At which pressure does the density of Al (fcc) reach 2.87 g/cm³, within 0.01 g/cm³? Calculations with LDA in the unnamed code answer this. Runs can only be done at -2, -1, 0, 0.9, 2.1, 4.5, 9, 15, 22.5 and 30 GPa. Nothing in between is available.

We start at 2.1 GPa and obtain 2.91 g/cm³.

The value so far is too high. Since pressure raises the density, the next run moves to −1 GPa, which gives 2.80 g/cm³.

A straight line through the last two runs reaches the target at about 0.97 GPa. The nearest available setting is 0.9 GPa, which gives 2.87 g/cm³.

The target of 2.87 g/cm³ is met within the tolerance, and the search finishes after three runs.